**Finding the share of Ni replaced by Ag that gives NiPd (C2/m) a wanted lattice parameter b**

Our aim is to tune the share of Ni replaced by Ag until the lattice parameter b of NiPd (C2/m) equals 2.7129 Å within 0.0010 Å, with every step computed using MACE-MPA-0 in MACE. Runs can be made at 0, 5.56, 8.33 and 12.5 %, but not at values in between or beyond these.

The first run, at 5.56 %, gives 2.7236 Å. So far the value is above the target. To learn which way to go, we make a second run at 12.5 %, and it returns 2.7406 Å. The linear estimate based on the two most recent runs is about 1.2 %. Since 0 % is the nearest setting available, we calculate there and find 2.7125 Å. The result is close enough to the target value of 2.7129 Å to fall within the tolerance, and the search is complete after three runs.